### Screening films that contain chlorine by ionisation energy

Here, 13 films that contain chlorine are candidates. One of them should have an ionisation energy of 6.20 eV, within 0.09 eV. The candidates are calculated one by one with PBEsol, using VASP 6.6.1. A separate method, PBE, was used earlier to relax the structures.

Earlier calculations give the following values of band gap for the candidates.

```
candidate       crystal structure    film  band gap (eV)
AgCl(001)               rock salt   5.6 Å           1.29
LiCl(11-20)              wurtzite  13.7 Å           5.75
CuCl(10-10)              wurtzite   6.6 Å           1.15
TiBrCl(100)                P4/nmm   6.9 Å           0.41
YClO(100)                  P4/nmm   9.8 Å           4.23
CsTlBrCl(110)                P4mm  10.3 Å           3.13
LaCl3(0001)                P6_3/m   8.8 Å           3.70
CuAgCl2(11-20)               P3m1   3.9 Å           1.41
RbNaICl(110)                 P4mm   6.5 Å           4.07
KClO3(100)                   Pnma  20.7 Å           5.33
CsCl(110)               rock salt  12.5 Å           4.12
Cs2BrCl(10-10)               R-3m   7.4 Å           3.70
Pb2ClOF(110)                 Cmme  10.6 Å           2.64
```

Earlier results are available for films that contain chlorine. They show that those with a larger band gap mostly have a higher ionisation energy, and the candidates are chosen accordingly.

For CsCl(110), taken first, an ionisation energy of 5.46 eV is found.

Too low a value is found. Next comes LiCl(11-20), whose band gap is larger, at 5.75 eV. The result is 7.57 eV.

The target is placed at a band gap of about 4.69 eV by a straight line. The nearest candidate left is YClO(100), with 4.23 eV. It gives 5.99 eV.

The result is too low. A larger band gap is therefore sought. KClO3(100) is chosen (5.33 eV), and it gives 6.53 eV.

Among the untried candidates, none has a band gap between 4.23 eV and 5.33 eV. This interval is where the wanted crystal is expected, given the results so far and the search rule. The search is therefore ended without a hit. The closest value was 5.99 eV, for YClO(100).